### Finding a target ionisation energy in films with (100) faces

Among 8 films with (100) faces, we look for an ionisation energy of 6.41 eV within 0.03 eV. Candidates are run one after another, with r2SCAN+D3(BJ) in the unnamed plane-wave code. Geometries were taken from an earlier relaxation with PBEsol.

The table lists the band gap of each candidate from earlier calculations.

| candidate | crystal structure | film | band gap (eV) |
|---|---|---|---|
| Mg2SiSnN4(100) | I-4 | 9.4 Å | 0.2 |
| Zn5Se2S3(100) | C2 | 17.3 Å | 1.8 |
| AlIn4As3P2(100) | I-4m2 | 8.4 Å | 1.4 |
| AlIn2Sb2As(100) | Imm2 | 8.8 Å | 1.1 |
| Mg5Zn10Te9S6(100) | – | 11 Å, S at the surface | 1.9 |
| Mg5Zn10Te9Se6(100) | – | 11 Å, Se at the surface | 2.1 |
| Sr2ZrTiO6(100) | I4/m | 11.2 Å | 3.5 |
| MgZn2Te3(100) | – | 11 Å, Te at the surface | 2.3 |

Earlier results for films with (100) faces show that a larger band gap mostly goes with a higher ionisation energy. This guides the choice.

The first candidate is Mg5Zn10Te9S6(100). Its ionisation energy comes out as 5.63 eV. That falls short. A larger band gap should help, so we take Sr2ZrTiO6(100) with 3.5 eV. It yields 6.40 eV. That matches 6.41 eV. The search ends after two runs.